# Progress on adjusting biaxial strain in the (0001) plane to bring the volume per atom of CaCO3 (R-3c) to a target value

For CaCO3 (R-3c), the task is to tune the biaxial strain in the (0001) plane until the volume per atom is 12.08 Å³, within 0.01 Å³. Each setting is calculated with PET-OMAD-S in UPET 0.3.1. The setup allows runs at -0.8, 0, +0.8 and +1.6 % only, and nothing in between.

A first run at 0 % yields 12.15 Å³.

Our current value was too high. Physics helps here: stretching a crystal usually gives it more volume. That fixes the side of the next setting, -0.8 %, and the run there gave 12.08 Å³. This lies close enough to the target value of 12.08 Å³, so no further runs are needed.